It was to be determined which of 10 crystals that contain tin has a band gap of 2.97 eV within 0.10 eV. Candidates were calculated one after the other using VASP at the G0W0@PBEsol level. Structural relaxation had been performed with PBEsol before the calculations reported here. The mean atomic mass, already known for each candidate, is listed in the following table.

| candidate | structure | mean atomic mass (u) |
|---|---|---|
| NbCoSn | half-Heusler | 90 |
| SiSn3O8 | Cmmm | 43 |
| Ge3SnO8 | P2 | 39 |
| Si4GeSn | Imm2 | 51 |
| HfSn2O6 | I4/mmm | 57 |
| CaSnO3 | cubic perovskite | 41 |
| SiSnC2 | R3m | 43 |
| BaSnTe2 | R-3m | 128 |
| GeSnO4 | Cmmm | 43 |
| BaSnO3 | cubic perovskite | 61 |

Since, for crystals that contain tin, a higher mean atomic mass has mostly been accompanied by a smaller band gap in earlier results, candidates are chosen with this in view. The first candidate was Si4GeSn, for which a band gap of 0.73 eV was obtained. The value falls short of the target. Accordingly, Ge3SnO8, whose mean atomic mass is lower at 39 u, was calculated next and yielded 3.39 eV. A linear estimate from the last two results indicated a mean atomic mass of about 41 u. The nearest remaining candidate, CaSnO3 (41 u), yielded 3.42 eV. For CaSnO3, the deviation from the target increased, in contradiction to the rule of thumb. Factors other than the mean atomic mass must contribute, and further candidates were considered. A result above the target was obtained, so SiSn3O8 was selected, having a higher mean atomic mass of 43 u. The calculation gave 2.98 eV. This crystal meets the tolerance and is recorded as the result of the search, which required four runs.